# La2GeI2 (R-3m): volume per atom against pressure

Which pressure gives La2GeI2 (R-3m) a volume per atom of 34.0 Å³, to within 0.3 Å³? Calculations with PET-OMat-S+D3(BJ) in UPET 0.3.1 are used to find out. Consider only 0, 2, 4, 6 and 8 GPa, since runs at any other setting are not possible here.

The first run, at 0 GPa, gives 36.4 Å³. With the value too high, the next setting is chosen on the side indicated by the fact that pressure lowers the volume per atom. This is 4 GPa, and the result is 32.4 Å³.

A linear estimate based on the last two runs gives about 2.4 GPa. At 2 GPa, the nearest available setting, the result is 34.0 Å³. This lies within the tolerance, and the search ends.